The question addressed here is which of 9 crystals that contain iridium has a net spin moment per atom of 1.36 μB, within 0.04 μB. The net spin moment per atom is calculated for one candidate at a time with LDA in Quantum ESPRESSO. The atomic positions and cell shapes were taken from earlier relaxations carried out with PBE.

Earlier calculations provide the density of states near the Fermi level of each candidate, as listed in the following table.

```
candidate,structure,DOS within 0.2 eV of the Fermi level (states/eV per atom)
Sr2PdIrO6,I4/m,0.650
Co2IrRu,C2/m,1.456
FeNiIr2,P4/mmm,1.312
Co2RhIr,R-3m,1.488
TiIrO3,R3c,0.960
Co2Ir,I4/mmm,1.433
Sr2CoIrO6,I4/m,0.552
Co5Ir,Amm2,1.101
Fe3Ir3AsP2,Pm,0.574
```

In crystals that contain iridium, a higher density of states near the Fermi level has usually been associated with a larger net spin moment per atom. This observation, limited to crystals that contain iridium, guides the order in which candidates are examined. The search begins with Fe3Ir3AsP2, for which the calculation gives 0.68 μB. Because this value is below the target, the next calculation concerns Co5Ir, whose density of states near the Fermi level is higher, at 1.101 states/eV per atom. It returns 1.38 μB. The result matches the target of 1.36 μB, so this crystal is the one sought, found after two runs.